Our target is an effective electron mass of 1.05 mₑ, with a tolerance of 0.08 mₑ. The candidates are 15 crystals that contain nickel. We compute their effective electron masses one by one with r2SCAN in the unnamed plane-wave code. The table lists the band gap of each candidate. These values come from earlier calculations.

| candidate | structure | band gap (eV) |
|---|---|---|
| YNiSb | half-Heusler | 0.4 |
| Zr2NiPtGe2 | P-4m2 | 0.6 |
| LuNiSb | half-Heusler | 0.3 |
| ZrTi3Ni4Ge4 | P-43m | 0.8 |
| Ti2GaNi2P | R3m | 0.7 |
| Ti2AlNi2P | R3m | 0.5 |
| Y2ZnNiO6 | R-3 | 1.6 |
| TiNiSi | half-Heusler | 0.9 |
| Ti4NiPt3Ge4 | P-43m | 0.8 |
| LuY3Ni4Sb4 | P-43m | 0.4 |
| Zr4NiPd3Sn4 | P-43m | 0.4 |
| Lu3YNi4Sb4 | P-43m | 0.3 |
| MnNiF6 | R-3 | 1.9 |
| Zr2Hf4Ni3Pt3Ge6 | Pmm2 | 0.5 |
| Ti2MnNiO6 | R3 | 1.3 |

For crystals that contain nickel, earlier results link the band gap to the effective electron mass. A larger band gap mostly comes with a larger effective electron mass. The search follows this trend.

1. First we take LuY3Ni4Sb4. Its effective electron mass is 0.74 mₑ.
2. The last result lies below the target. We pick Ti2AlNi2P, since its band gap of 0.5 eV is larger. Its result is 0.98 mₑ.

The result agrees with the target 1.05 mₑ within the tolerance. The search ends with this crystal after two runs.